### A worked example: screening crystals that contain vanadium by density

Among 9 crystals that contain vanadium, we look for one whose density comes to 3.2 g/cm³, allowing 0.3 g/cm³ either way. We calculate the density with PBE in VASP, one crystal at a time. The following table gives the mean atomic mass of each candidate. These values are known before the search begins.

```json
[
  {"candidate": "TaVWC3", "structure": "Imm2", "mean atomic mass (u)": 75},
  {"candidate": "VRuSi2", "structure": "P4/mmm", "mean atomic mass (u)": 52},
  {"candidate": "VZn2InAs4", "structure": "I-4", "mean atomic mass (u)": 75},
  {"candidate": "V5W3Ge", "structure": "Fmm2", "mean atomic mass (u)": 98},
  {"candidate": "NbVN2", "structure": "P-6m2", "mean atomic mass (u)": 43},
  {"candidate": "V3Cd8Pd", "structure": "P4/mmm", "mean atomic mass (u)": 97},
  {"candidate": "VBrO2", "structure": "P4/mmm", "mean atomic mass (u)": 41},
  {"candidate": "VWO5", "structure": "Pmma", "mean atomic mass (u)": 45},
  {"candidate": "MgVPCl", "structure": "P4/mmm", "mean atomic mass (u)": 35}
]
```

Earlier results for crystals that contain vanadium show that those with a higher mean atomic mass mostly have a higher density as well. We can use this to guide our choice among the candidates.

1. First we take VWO5, for which the density is 6.6 g/cm³.
2. The result is above the target. Moving to a lower mean atomic mass leads to MgVPCl, whose mean atomic mass is 35 u. The calculation gives 3.3 g/cm³.

Because this result is within the tolerance, this crystal is the one we were looking for.